For Zr2HfO6 (Immm), the pressure is sought at which the mean nearest-neighbour distance equals 2.1506 Å to within 0.0020 Å. The mean nearest-neighbour distance is calculated with PBEsol using VASP 6.6.1. It should be recorded that runs were possible at 0, 4, 8, 12 and 16 GPa and at no other settings.

A first calculation was made at 16 GPa. It gave 2.1407 Å. It is known that pressure usually brings the atoms closer together. As the present value is too low, the search moved to 8 GPa, which gave 2.1589 Å.

A linear estimate from the last two results places the target near 11.6 GPa. The run at 12 GPa, the closest setting available, gave 2.1495 Å. The result agrees with the target of 2.1506 Å within the tolerance, so no further runs are needed. The search took three runs.